The goal is an in-plane stress of −0.7 GPa for SiSn (C2/c), give or take 0.1 GPa. The question is what biaxial strain in the (001) plane gets there. We use PBE calculations in Quantum ESPRESSO 7.5 to find out. Runs were possible at a fixed set of settings only. These were -1, -0.5, +0.5 and +1 %.

A first calculation at −1 % gives −1.0 GPa. The search tries −0.5 % next and gets −0.5 GPa. The reason for this choice is simple. The value was too low, and more stretching needs more tensile stress. Between −1 % and −0.5 % there are no other settings to try. Their results fall on either side of −0.7 GPa, but neither is close enough. The nearer one is −0.5 %, which gives −0.5 GPa. A straight line between the two results crosses the target at about −0.70 %.